Using GPAW with r2SCAN+D3(BJ), we calculate the density of 8 crystals that contain phosphorus one at a time, until one reaches 2.422 g/cm³ within 0.080 g/cm³. For guidance, the known mean atomic mass of every candidate is listed here.

```
candidate  structure  mean atomic mass (u)
SiP             R-3m                 29.53
Zn2PBr          P3m1                 60.41
LiPSe2          C2/m                 48.96
Zn2PCl         P-6m2                 49.30
InB2As2P        P3m1                 52.88
Al2InAs2P      I-4m2                 58.27
In4PN3         P-43m                 66.53
Al2AsP          P3m1                 39.96
```

Among crystals that contain phosphorus, a higher mean atomic mass has mostly gone with a higher density in earlier results, and the search uses this as a guide.

Starting from Al2AsP, the calculated density is 3.092 g/cm³. Above target, so we choose a lower mean atomic mass. SiP (29.53 u) gives 2.415 g/cm³. Here the search ends, since this is the crystal that was looked for.